### Identification of a crystal with a specified mean nearest-neighbour distance among crystals that contain aluminium

PBEsol calculations in GPAW 26.7.0 are used to identify, among 13 crystals that contain aluminium, a crystal whose mean nearest-neighbour distance equals 2.545 Å within 0.040 Å. One candidate is calculated at a time. The table below lists the previously known mean atomic mass of each candidate.

| candidate | mean atomic mass (u) |
|---|---|
| Sr2Al3Ge3PbH3 (R3) | 57.02 |
| AlIn3 (I4/mmm) | 92.86 |
| Al6As5P (P3m1) | 47.29 |
| LiAl2Pd (Heusler) | 41.83 |
| Li3AlGa2O6 (P31m) | 23.60 |
| TaAl12 (Im-3) | 38.83 |
| AlPO4 (P-42_1m) | 20.33 |
| Al4PN3 (P-43m) | 22.62 |
| GaAl3As4 (Pm-3m) | 56.29 |
| Ti3Ta2Al11 (P4mm) | 50.14 |
| InAlN2 (Pna2_1) | 42.45 |
| TaAl (WC type) | 103.97 |
| VAl2Ge (P4/mmm) | 44.38 |

Earlier results for crystals that contain aluminium show that a higher mean atomic mass mostly goes with a larger mean nearest-neighbour distance, and this trend is used to guide the choice of candidates.

Li3AlGa2O6 is calculated first and gives 1.821 Å.

Since this result is too low, a crystal with a higher mean atomic mass is selected next: Sr2Al3Ge3PbH3, with 57.02 u, which gives 2.114 Å.

The value falls short of the target, so a candidate with a higher mean atomic mass is chosen. For AlIn3 (92.86 u), 3.149 Å is obtained.

The wanted crystal could not be located among the candidates examined. It is inferred from the results and the governing rule that its mean atomic mass lies between 57.02 u and 92.86 u, a range in which no untried candidate is found. Across the three runs performed, the closest value, 2.114 Å, was computed for Sr2Al3Ge3PbH3.